**Setting the lattice parameter c of AlB3N4 (Imm2) by adjusting the pressure**

Aim: find the pressure at which AlB3N4 (Imm2) has a lattice parameter c of 4.6862 Å, within 0.0010 Å, using r2SCAN+D4 in the unnamed plane-wave code. Calculations can be done at 0, 1.5, 3 and 4.5 GPa and at no other settings.

The first run, at 0 GPa, gives 4.6884 Å. The value so far is too high. Since pressure usually shortens the lattice parameters, the next run uses 1.5 GPa, which gives 4.6835 Å. The results for 0 GPa and 1.5 GPa lie on either side of the target 4.6862 Å, but neither is within tolerance. The closest is 0 GPa at 4.6884 Å. A straight line between the two results reaches the target at about 0.7 GPa.